Target: a band gap of 2.995 eV, within 0.007 eV, among 9 crystals that contain tungsten. Candidates are computed in turn with HSE06@PBE in GPAW 26.7.0. Before these calculations, the crystal structures had been relaxed with r2SCAN+rVV10.

Already known for all candidates is the mean atomic mass:

| candidate | structure | mean atomic mass (u) |
|---|---|---|
| W4Te7Se | Pm | 142.29 |
| W4TeSe4S3 | Pm | 106.25 |
| WMoO6 | Pmn2_1 | 46.97 |
| WMoTeSe3 | Cm | 107.38 |
| WMo3Te4Se3S | Pm | 104.26 |
| WTeSe | Pm | 130.14 |
| W2Te3Se | P3m1 | 138.24 |
| WMoTe4 | P-6m2 | 131.70 |
| WMo3Se8 | Pmm2 | 91.95 |

The choice is guided by earlier results for crystals that contain tungsten: a higher mean atomic mass has mostly come with a smaller band gap.

1. The search starts with W4Te7Se, which gives 1.193 eV.
2. The result is too low. Next comes WMoO6, whose mean atomic mass is lower (46.97 u). It gives 2.999 eV.

This is the crystal that was wanted, and the search ends.